The question considered is which of 9 crystals that contain zinc reaches a band gap of 3.344 eV, with a tolerance of 0.080 eV. The band gap is computed candidate by candidate, with M08-SO in VASP. Before the present calculations, each structure was relaxed with r2SCAN. Listed below is the mean atomic mass of each candidate, which is known beforehand.

```
candidate      structure  mean atomic mass (u)
Zn3Ga3SbAs2S3         Cm                  64.4
ZnHgSe2               Cm                 106.0
Zn3Hg2TeS4           R3m                  85.3
ZnGaSbS              R3m                  72.2
ZnGaAsS              R3m                  60.5
ZnSe            wurtzite                  72.2
Zn3Cd2TeS4           R3m                  67.7
Zn3Be2TeS4           R3m                  47.0
Mg2Zn3TeS4           R3m                  50.1
```

Among crystals that contain zinc, a higher mean atomic mass has mostly gone with a smaller band gap in earlier results, and the search uses this as a guide. ZnHgSe2 is taken first. Its band gap comes out as 2.327 eV. Since the result is below target, Zn3Hg2TeS4 is chosen for its lower mean atomic mass of 85.3 u. It gives 1.409 eV. The result for Zn3Hg2TeS4 moved away from the target, contrary to the rule of thumb. The mean atomic mass therefore does not determine the outcome alone. Since the result is below target, Zn3Be2TeS4 is chosen for its lower mean atomic mass of 47.0 u. It gives 4.147 eV. On a straight line through the last two points, the target corresponds to a mean atomic mass of approximately 58.2 u. The nearest remaining crystal, ZnGaAsS (60.5 u), gives 3.393 eV. This value lies within the tolerance, which identifies the crystal sought. The search stops after four runs.